The question here is which of 13 crystals that contain tungsten has a formation energy of -2.084 eV/atom, within 0.080 eV/atom, with the formation energy calculated for one candidate at a time at the PBE level in VASP. The mean atomic mass of every candidate is already known and is listed in the following table.

| candidate | mean atomic mass (u) |
|---|---|
| TaWMo2 (Heusler) | 139.17 |
| FeWB8 (C2/m) | 32.62 |
| Cr2W2P3N (P3m1) | 72.33 |
| WMoO6 (P2_1/m) | 46.97 |
| Al5RhWMo (P4/mmm) | 64.70 |
| ZnW6SiSe6 (P-6) | 119.31 |
| ZrWGe4 (P2) | 94.26 |
| TiWO5 (Pmn2_1) | 44.53 |
| NiPtW2 (Pmmm) | 155.36 |
| ZrFe2WO8 (Amm2) | 42.90 |
| W3Mo (P4_2/mmc) | 161.87 |
| TaCr3FeW (P-3m1) | 96.10 |
| Cs2TiWCl6 (P-3m1) | 71.02 |

Earlier results for crystals that contain tungsten show that those with a higher mean atomic mass mostly have a higher formation energy, and this trend guided the choice of candidates. Beginning with TaWMo2, one obtains a formation energy of -0.135 eV/atom. Because the last value is too high, TiWO5 is chosen next for its lower mean atomic mass of 44.53 u, yielding -2.462 eV/atom. A straight line through the last two results puts the target at a mean atomic mass of about 59.90 u. Of the remaining candidates, Al5RhWMo comes nearest with 64.70 u, and it gives -0.170 eV/atom. Joining the last two results by a straight line suggests a mean atomic mass near 47.86 u. The nearest remaining candidate is WMoO6, with 46.97 u, for which the result is -2.058 eV/atom. This crystal is therefore the one that was sought, and the search ended there.